We want the strain along [010] under uniaxial stress at which Rb2Cr2O7 (C2/c) has a density of 3.623 g/cm³, give or take 0.007 g/cm³. I used LDA in Quantum ESPRESSO to find it. Any run would have to use one of -3, -1.5, 0, +1.5 and +3 %.

The first run, at +1.5 %, gives 3.608 g/cm³. The current value is too low. The relevant fact here is that stretching a crystal usually lowers its density. Following it, the next setting is 0 %. That run gives 3.645 g/cm³. Between the neighbouring settings 0 % and +1.5 %, the result passes through 3.623 g/cm³. Neither of them lands within the tolerance, though. +1.5 % comes closest, with 3.608 g/cm³. If the result changed linearly between them, the target would sit at roughly +0.9 %.